At what pressure does the volume per atom of Ni2Ir2SiGe3 (Pm) come to 13.470 Å³, within 0.060 Å³? Calculations with PBE in SIESTA answer this. The available settings are limited to 0, 4, 8, 12 and 16 GPa.

Starting at 0 GPa, the result is 14.616 Å³.

Our current value is too high, and pressure lowers the volume per atom. The search therefore moves to 8 GPa, which gives 13.974 Å³.

A linear estimate from the last two runs points to about 14.3 GPa. The nearest setting we can use is 16 GPa, and it gives 13.467 Å³.

The result falls within the tolerance, so the search is finished after three runs.